# Screening crystals of space group Imm2 for a target maximum zone-centre phonon frequency without LO shift

The task is to find, among 10 crystals of space group Imm2, a crystal whose maximum zone-centre phonon frequency without LO shift is 506.52 cm⁻¹ to within 10.00 cm⁻¹. Each candidate is calculated in turn with MACE-MPA-0, using MACE. The following table shows the mean nearest-neighbour distance for each candidate, as obtained in earlier calculations.

| candidate | mean nearest-neighbour distance (Å) |
|---|---|
| BaSrAs | 3.29 |
| TiSi2GeO8 | 1.80 |
| Hf2GeC | 2.32 |
| Mg2CdSnO4 | 2.06 |
| SrZrGa2Ag2 | 2.77 |
| RbLaCuO3 | 2.13 |
| ZrHfNb2Si8 | 2.55 |
| GaIn2P3 | 2.46 |
| BaZrAu2Se4 | 2.66 |
| Al2CoNi | 2.47 |

Earlier results for crystals of space group Imm2 show that those with a larger mean nearest-neighbour distance mostly have a lower maximum zone-centre phonon frequency without LO shift, and we use this to guide the choice of candidates. The first candidate is Al2CoNi, and the calculation gives 347.80 cm⁻¹. Too low. A crystal with a smaller mean nearest-neighbour distance should bring us closer, so we try RbLaCuO3 with 2.13 Å, which gives 503.83 cm⁻¹. With this result the search is over, because this crystal is the one being sought.